A screen of crystals of space group P2_1/c for a given band gap

The question here is which of the 14 crystals of space group P2_1/c comes to a band gap of 4.911 eV, to within 0.200 eV. Calculations are done one candidate at a time, with PBE in VASP 6.6.1. Values of mean nearest-neighbour distance from earlier calculations are listed for every candidate below.

```
candidate  mean nearest-neighbour distance (Å)
Mg3P2O8                                   1.66
VTeO4                                     1.87
Ca2ScVO6                                  2.00
Li2SO4                                    1.62
Na2ZnO2                                   2.11
LiMoP2O8                                  1.59
Y2ZrCdO6                                  2.16
K2Li3GaO4                                 2.08
Pt2SiGe                                   2.46
CaBHO3                                    1.42
Co2SiGe                                   2.30
RuAs4                                     2.46
Mg3N2O8                                   1.53
Mg3As2O8                                  1.79
```

For crystals of space group P2_1/c, earlier results link a larger mean nearest-neighbour distance to a smaller band gap in most cases, so candidates were chosen with this in mind.

The search begins with Na2ZnO2, whose band gap comes out at 1.454 eV. With the result too low, the next choice is LiMoP2O8, which has a smaller mean nearest-neighbour distance (1.59 Å). The calculation gives 0.220 eV. The result for LiMoP2O8 moved away from the target, against the rule of thumb, so mean nearest-neighbour distance does not decide the matter on its own. The search continues. As the result falls short of the target, the next candidate has a smaller mean nearest-neighbour distance. CaBHO3 (1.42 Å) yields 4.958 eV. That matches 4.911 eV closely enough, so the search stops after three runs.